### Matching a required minimum direct gap within a set of sheets that contain tin

The task is to find which of 11 sheets that contain tin has a minimum direct gap of 0.869 eV, within 0.100 eV. The minimum direct gap is calculated with PBE+D3 in CP2K, one candidate at a time. The table below lists the mean nearest-neighbour distance of each candidate, as known from earlier calculations.

\begin{tabular}{lrr}
\hline
candidate & form & mean nearest-neighbour distance (Å) \\
\hline
ZnSn2O3 & single layer & 2.1216 \\
BaSnF4 & 2 layers & 2.3695 \\
ZnSn3O4 & single layer & 2.1293 \\
CdSnO2 & single layer & 2.2364 \\
SnS2 & single layer & 2.6118 \\
SnSe2 & 4 layers & 2.7572 \\
SnSeS & 3 layers & 2.6666 \\
ZnSnO2 & single layer & 2.0872 \\
SnO & 2 layers & 2.2705 \\
Sn2Se3S & 2 layers & 2.6969 \\
ZnSnBr6 & 2 layers & 2.6473 \\
\hline
\end{tabular}

Earlier results for sheets that contain tin show that those with a larger mean nearest-neighbour distance mostly have a smaller minimum direct gap. This guides the choice of the next candidate.

For ZnSn2O3, the first candidate, the calculation gives a minimum direct gap of 2.414 eV. This is too high, so the next candidate should have a larger mean nearest-neighbour distance: SnS2, with a mean nearest-neighbour distance of 2.6118 Å. It gives 1.784 eV. Too high. Following the rule of thumb, we choose SnSe2, whose mean nearest-neighbour distance of 2.7572 Å is larger, and find 0.881 eV. At 0.881 eV, SnSe2 meets the target of 0.869 eV, so the search is complete.